**Finding a crystal with a given effective electron mass among crystals of space group P1 that contain nitrogen**

We seek a crystal among 10 crystals of space group P1 that contain nitrogen with an effective electron mass of 0.23 mₑ, within 0.04 mₑ. The effective electron mass is computed for one candidate at a time. The calculations use PBEsol in GPAW 26.7.0.

The table gives the band gap for each candidate. These values come from earlier calculations.

```
candidate,band gap (eV)
ZrSi2GeN4O2,3.30
ZrTiSi2N4O2,2.78
Al3In2BN6,2.29
Mg4HfSi2SnN8,2.61
Y2Sc2InN5,0.72
ZrHf2Si3N8,2.60
Mg4ZrSi2SnN8,2.55
HfSiGe2N4O2,3.08
Zn4SiGe3N8,2.27
SiGe2PbN4O2,1.60
```

For crystals of space group P1 that contain nitrogen, band gaps and effective electron masses mostly rise together in earlier results. So a larger band gap points to a larger effective electron mass. The choice follows this rule.

The first candidate is Mg4ZrSi2SnN8. Its effective electron mass comes out as 0.35 mₑ. Too high. The next candidate needs a smaller band gap. We take Zn4SiGe3N8, at 2.27 eV. The result is 0.22 mₑ. This crystal meets the target of 0.23 mₑ. The search stops here.